The question addressed was at what biaxial strain in the (001) plane the band gap of GaB2AsN2 (Cm) would be 0.7 eV, with a tolerance of 0.1 eV. It was answered by a series of LDA calculations in Quantum ESPRESSO. Runs were possible only at the following settings: -1.2, 0, +1.2 and +2.4 %.

A first calculation was carried out at 0 % and gave 0.1 eV.

The value was below the target. To establish the direction of change, a second run was made at +2.4 %, and it gave 0.7 eV.

This met the target of 0.7 eV within the tolerance, and no further runs were made.